This section searches for the biaxial strain in the (0001) plane at which Rh3Si2 (P-3m1) has an in-plane stress of 4.1 GPa, within 0.6 GPa. The runs use MACE-MPA-0 in MACE. Results are available for -2, -1, +1 and +2 %, and nowhere in between.

A first calculation at +2 % yields 5.8 GPa. It is known that more stretching needs more tensile stress. With the current value too high, the next setting is -1 %, and it gives -2.8 GPa. Drawing a straight line through the last two results puts the target near +1.4 %. The closest setting on offer, +1 %, gives 2.9 GPa. Neither +1 % nor +2 % gives a result within the tolerance, even though these neighbouring settings enclose the target of 4.1 GPa. The better of the two is +1 %, at 2.9 GPa. A linear estimate between them puts the target at about +1.4 %.

In the order in which they were made, the runs described above are as follows.

```
strain (%)  in-plane stress (GPa)
2                             5.8
-1                           -2.8
1                             2.9
```